## CsCdCl3 (cubic perovskite): finding the biaxial strain in the (001) plane that gives a chosen minimum direct gap

We want to find the biaxial strain in the (001) plane at which CsCdCl3 (cubic perovskite) has a minimum direct gap of 2.115 eV, allowing a tolerance of 0.020 eV. The calculations use PBE in VASP. The available settings for this search are -3, -1.5, 0, +1.5 and +3 %, so the answer has to be taken from these alone.

We begin at +1.5 %, which yields 2.034 eV. This is too low, and a single run does not show which way to go. A second run at +3 % gives 1.951 eV. A straight line through the last two runs reaches the target at about 0.0 %. The nearest available setting is 0 %, which gives 2.116 eV. The result is close enough to the target of 2.115 eV, and the search stops after three runs.

The complete set of runs, in order of execution, is given in the table that follows.

\begin{tabular}{lr}
\hline
strain (\%) & minimum direct gap (eV) \\
\hline
1.5 & 2.034 \\
3 & 1.951 \\
0 & 2.116 \\
\hline
\end{tabular}